The question is which of 11 crystals that contain sulfur has an elastic constant C11 equal to 170 GPa to within 1 GPa. Candidates are calculated one after another with PET-OMat-S, using UPET.

Table: volume per atom of each candidate, taken from earlier calculations.

| candidate | structure | volume per atom (Å³) |
|---|---|---|
| Zn3Hg3TeSe3S2 | P31m | 26.7 |
| V3S2 | R32 | 14.4 |
| Mg3Cu3SeS5 | P3m1 | 20.9 |
| Mn2SeS | P3m1 | 24.3 |
| Be3Cd3TeS5 | P3m1 | 21.3 |
| Ge2TeS | P4/mmm | 24.0 |
| Ge5TeSe2S2 | R-3m | 22.5 |
| Cd4SeS3 | P-43m | 27.1 |
| Hg8Te3Se4S | P3m1 | 32.6 |
| MgHg4S5 | I-4m2 | 26.1 |
| Ag8SeS3 | Pm-3m | 20.8 |

Selection rule, valid for crystals that contain sulfur: a larger volume per atom mostly indicates a lower elastic constant C11, according to earlier results.

Run 1, Mg3Cu3SeS5: 85 GPa. Since the value falls short of the target, the search moves to a smaller volume per atom. V3S2, at 14.4 Å³, gives 170 GPa. The value lies within the tolerance around the target of 170 GPa, so this crystal is the one sought.